Let us find, among 11 crystals of three elements, one whose volume per atom is 16.8 Å³ within 0.7 Å³. We calculate the candidates one by one with PBEsol+D3(BJ) in SIESTA 5.4.2. For every candidate the mean atomic mass is already known. Here it is:

```
candidate	mean atomic mass (u)
AlGa3Sb4 (Cm)	90
GaAlN2 (R3m)	31
AlIn2Sb3 (I-4m2)	104
Hg3TeS2 (P3m1)	132
In3P2N (P3m1)	70
Zn7Se3S4 (R3m)	59
In2PBr (Pmn2_1)	85
ZnSiN2 (R3m)	30
LaOF (R-3m)	58
MgZnO2 (Pmc2_1)	30
AlIn5P6 (P3m1)	66
```

To choose the next candidate, we use a trend from earlier results for crystals of three elements: where the mean atomic mass is higher, the volume per atom is mostly larger too.

As a first try we take MgZnO2. The calculated volume per atom is 11.7 Å³. Being below the target, the result points to a higher mean atomic mass. For LaOF (mean atomic mass 58 u), the calculation gave 15.4 Å³. From the last two results, a straight line points to a mean atomic mass of about 69 u. Among those left, In3P2N is closest with 70 u. The calculation gives 21.8 Å³. A linear estimate from the last two results suggests a mean atomic mass of roughly 61 u. We take Zn7Se3S4, whose mean atomic mass of 59 u is nearest, and get 19.9 Å³. At this point the exercise has a clear outcome. Following the rule, the wanted crystal should have a mean atomic mass from 58 u to 59 u, but no untried candidate lies in that interval. Of the crystals we did compute, LaOF came nearest, with 15.4 Å³. In all, the search took four runs.